Matching a wanted minimum direct gap within crystals that contain gallium

The minimum direct gap of 10 crystals that contain gallium is to be calculated with rVV10 in Quantum ESPRESSO, one candidate at a time, until one meets 2.729 eV within 0.100 eV. Before these calculations, the structures had been relaxed with PBEsol.

Each candidate's mean atomic mass, already known, appears in the table below.

| candidate | structure | mean atomic mass (u) |
|---|---|---|
| AlGaIn2S6 | P-6m2 | 51.87 |
| GaCd2AgTe4 | I-42m | 114.10 |
| ScAl2GaN4 | P-42m | 28.08 |
| YGaN2 | Pmc2_1 | 46.66 |
| Y2GaInN4 | R3m | 52.30 |
| Ga5As2P3 | I-4m2 | 59.14 |
| GaIn2P3 | I-4m2 | 65.38 |
| AlGa3O6 | Cm | 33.21 |
| ScGaN2 | R-3m | 35.67 |
| GaAs | zinc blende | 72.32 |

Since earlier results for crystals that contain gallium show a higher mean atomic mass mostly accompanying a smaller minimum direct gap, the search among them relied on this tendency. The search starts with GaCd2AgTe4, for which the minimum direct gap is 0.365 eV. To raise the result, we choose a crystal with a lower mean atomic mass, Ga5As2P3 at 59.14 u, which gives 1.140 eV. The result is below the target, so ScAl2GaN4, with a lower mean atomic mass of 28.08 u, is calculated next and gives 3.367 eV. The straight line through the last two points reaches the target at a mean atomic mass near 36.98 u, and ScGaN2, whose mean atomic mass of 35.67 u is closest among those left, yields 2.825 eV. This is the crystal that was sought, and the search ends here.